Which of 16 crystals that contain ruthenium has a Young's modulus of 271.10 GPa, within 10.00 GPa? This is answered by calculating the Young's modulus of one candidate at a time, with PET-OMat-S in UPET. Listed below is the volume per atom for each candidate, known from calculations carried out earlier.

\begin{tabular}{lr}
\hline
candidate & volume per atom (Å³) \\
\hline
CrRuB8 (P2/m) & 7.7 \\
YIn2Ru3 (P6/mmm) & 19.5 \\
ZrHfRuN3 (P2\_1/m) & 11.5 \\
Co2PtRuSi4 (Pm) & 13.1 \\
PdPt2RuSi4 (Pm) & 14.9 \\
Al8PtRh2Ru (C2/m) & 17.2 \\
AlRu3 (Immm) & 13.7 \\
TaRu2W (Pmmm) & 15.5 \\
Co3Ni2Ru (P3m1) & 11.5 \\
NiRu3 (P-6m2) & 13.2 \\
Al5Ni2PtRu2 (P4/mmm) & 13.2 \\
ZnRu3N (Pm-3m) & 12.8 \\
TiNb3Al4Ru8 (R-3m) & 14.7 \\
FeCo3Ni3Ru (P-4m2) & 11.4 \\
NiRuGe4 (R-3m) & 16.6 \\
PtRu5 (Pmmm) & 14.1 \\
\hline
\end{tabular}

Within crystals that contain ruthenium, previous results show an opposite trend between the two properties: as the volume per atom increases, the Young's modulus mostly decreases. The next candidate is chosen with this in mind.

For the first candidate, Al8PtRh2Ru, the calculation gives 164.58 GPa. To bring the result up, the search picks a crystal with a smaller volume per atom: PtRu5 (14.1 Å³). It gives 425.18 GPa. By a linear estimate from the last two results, the target corresponds to a volume per atom near 15.9 Å³. The closest remaining candidate is TaRu2W (15.5 Å³), which yields 205.49 GPa. A linear estimate from the last two results places the target near a volume per atom of 15.1 Å³. The closest remaining candidate is PdPt2RuSi4, at 14.9 Å³. It gives 197.75 GPa. With PdPt2RuSi4, the result went the wrong way. This shows that the volume per atom is not the only factor, and the search continues from here. To bring the result up, the search picks a crystal with a smaller volume per atom: TiNb3Al4Ru8 (14.7 Å³). It gives 272.74 GPa. The search stops here, since this crystal is the one that was looked for.